For Al2PN (R3m), what strain along [0001] under uniaxial stress gives a maximum zone-centre phonon frequency without LO shift of 656 cm⁻¹ within 1 cm⁻¹? Calculations with PET-OMat-S+D3(BJ), done in UPET 0.3.1, will tell us. The calculations can only be run at the following settings: -2.25, -1.5, -0.75 and 0 %.

At -1.5 %, the starting point, the calculation yields 662 cm⁻¹.

The value is above the target. With only one point we cannot yet say in which direction to move, so we try 0 % next and get 651 cm⁻¹.

The last two runs define a straight line, and it meets the target at about -0.68 %. Since -0.75 % is the nearest setting we can use, we run there and find 656 cm⁻¹.

This result meets the target within the tolerance, so we stopped the search at this point.